Here it is shown how one of 11 films that contain phosphorus can be found with a work function within 0.020 eV of 4.586 eV. Each calculation is made with PBE in GPAW and covers a single candidate. For each candidate, the mean nearest-neighbour distance has been calculated before. The values are as follows.

```
candidate       crystal structure                    film  mean nearest-neighbour distance (Å)
HfMoP2(010)                  Imm2                   6.8 Å                                2.506
InP(001)                rock salt                  11.1 Å                                2.718
CuSi2P3(11-20)               P3m1                   7.5 Å                                2.240
MoP(11-20)                WC type                   8.1 Å                                2.422
NbAsP(100)                   C2/m                   8.0 Å                                2.571
ScP(001)                rock salt                  13.3 Å                                2.621
Mo4PC3(10-10)                   –  10 Å, P at the surface                                2.176
KMnP(100)                  P4/nmm                   5.7 Å                                2.586
Nb2AsP(100)                  Imm2                   8.5 Å                                2.499
TaAsP(100)                   C2/m                  16.1 Å                                2.563
BeGeAsP(11-20)                R3m                   5.7 Å                                2.235
```

Among films that contain phosphorus, a larger mean nearest-neighbour distance has mostly been found together with a smaller work function in earlier results. The search is guided by this rule.

The calculation is first made for CuSi2P3(11-20), giving 4.856 eV.

The value is too high. The next candidate is therefore Nb2AsP(100), whose mean nearest-neighbour distance of 2.499 Å is larger, and 4.593 eV is found for it.

The crystal that was sought has thus been found.